Using optB88-vdW in CP2K, we will calculate the minimum direct gap of 11 crystals that contain silicon one by one until we find one at 2.8 eV, allowing a deviation of 0.2 eV. For the geometry, the structures were taken as relaxed earlier with PBE. We already know the mean atomic mass of all candidates. It is listed below.

\begin{tabular}{lrr}
\hline
candidate & structure & mean atomic mass (u) \\
\hline
SiGeO4 & P2\_1 & 27 \\
SiO2 & P6\_222 & 20 \\
Si2Ge & Cm & 43 \\
Si4GeC5 & R3m & 25 \\
TiSi2O6 & C222 & 22 \\
Si2SnO6 & C222 & 30 \\
ZrSiC2 & P3m1 & 36 \\
TiSiC2 & P6\_3mc & 25 \\
SiC & zinc blende & 20 \\
Si4SnC5 & P3m1 & 29 \\
SiGe3O8 & C2/m & 31 \\
\hline
\end{tabular}

For crystals that contain silicon, earlier results show a common pattern: when the mean atomic mass is higher, the minimum direct gap is mostly smaller. Let's use that to pick candidates.

1. As a first try, SiC gives 4.7 eV.
2. That is too high, so next is a crystal with a higher mean atomic mass: Si4SnC5, at 29 u. It gives 2.7 eV.

That value is close enough to the target of 2.8 eV, and this crystal is the one the search was after. It took two runs.